Finding the strain along [1-100] under uniaxial stress that gives Zn6Te5Se (P3m1) a target transverse strain

For Zn6Te5Se (P3m1), we look for the strain along [1-100] under uniaxial stress at which the transverse strain comes to 0.7 % within 0.1 %. All runs use Stillinger-Weber and are done in LAMMPS 22 Jul 2025. Runs can be done at -2, -1, +1 and +2 %, but not at any setting in between or beyond.

A first calculation at +1 % yields −0.3 %.

The value we have is too low, and we know that a crystal that is stretched in one direction usually shrinks across it. That points us to −1 %. This run gives 0.3 %.

A linear estimate from the last two runs points to about −2.3 %. We use −2 %, the nearest setting we can run, and obtain 0.7 %.

That falls close enough to 0.7 %, and the search is done.